Which of 8 crystals of space group P6/mmm has a density of 3.678 g/cm³, within 0.300 g/cm³? To answer this, the density is computed with PBE, using the unnamed code, for one candidate at a time. For all candidates, the mean atomic mass is available in advance, as shown below.

```
candidate,mean atomic mass (u)
GeF5,28
NaMn,39
Sc2AlAs3,57
RhRe,145
MgZr2O2,48
BaP,84
YHgTe2,136
HgH,101
```

Among crystals of space group P6/mmm, a higher mean atomic mass has mostly gone with a higher density in earlier results, and the search makes use of this.

For the first candidate, NaMn, the calculated density is 2.148 g/cm³. The value falls short of the target. The next choice is Sc2AlAs3, which has a higher mean atomic mass of 57 u, and the calculation gives 4.676 g/cm³. A straight line fitted to the previous two results reaches the target at a mean atomic mass of about 50 u. Of those not yet calculated, MgZr2O2 (48 u) comes nearest and yields 4.031 g/cm³. The interval from 39 u to 48 u is where, according to the results and the guiding rule, the mean atomic mass of the wanted crystal should lie. None of the candidates not yet computed falls inside it, and the search therefore ended without a result. Its closest approach was MgZr2O2, at 4.031 g/cm³.